The mean nearest-neighbour distance across crystals of three elements and how to hit a target

The aim here is to find, among 13 crystals of three elements, one with a mean nearest-neighbour distance of 1.571 Å to within 0.040 Å. Each candidate is calculated in turn using MACE-MPA-0 in MACE 0.3.16.

Below we list the mean atomic mass, which is already available for all candidates.

| candidate | structure | mean atomic mass (u) |
|---|---|---|
| AlNiF5 | Immm | 25.81 |
| SnSb2Te4 | I-4m2 | 124.66 |
| FeMo4Se8 | F-43m | 82.42 |
| GaPO4 | C222_1 | 27.45 |
| TaVN2 | P4/mmm | 64.98 |
| GeSnO4 | I4_1/a | 42.56 |
| GaIn3N4 | Pmm2 | 58.78 |
| AlInSe3 | R-3c | 75.74 |
| Si2CN4 | P2_1/m | 17.74 |
| Al2RhMo | P4/mmm | 63.21 |
| Ga2SiSe | I-42d | 61.63 |
| TiNbN2 | I4_1/amd | 42.20 |
| Nb4C3N | Pm-3m | 52.71 |

Looking at earlier results for crystals of three elements, a higher mean atomic mass usually comes with a larger mean nearest-neighbour distance. The search makes use of this. First up is GaIn3N4, which gives 2.108 Å. That is too high, so we turn to a crystal with a lower mean atomic mass: AlNiF5, whose mean atomic mass is 25.81 u. It gives 1.826 Å. The last result is too high, which points to a crystal with a lower mean atomic mass. For Si2CN4, with 17.74 u, we get 1.585 Å. That makes it the crystal the search was after, and it ends after three runs.